For TiNb3Al2C2 (P3m1), which biaxial strain in the (0001) plane brings the density to 5.855 g/cm³, within 0.010 g/cm³? We calculate it with PBEsol, using GPAW. Any run has to use one of -1.2, 0, +1.2 and +2.4 %. Settings in between are not available.

Starting from 0 %, we obtain 5.948 g/cm³. The value so far is too high. Since stretching a crystal usually lowers its density, the next setting to try is +2.4 %, and it gives 5.776 g/cm³. From the last two runs, a straight line gives about +1.3 %. Closest available is +1.2 %, which gives 5.859 g/cm³. That lands within the tolerance around the target 5.855 g/cm³, and we stop.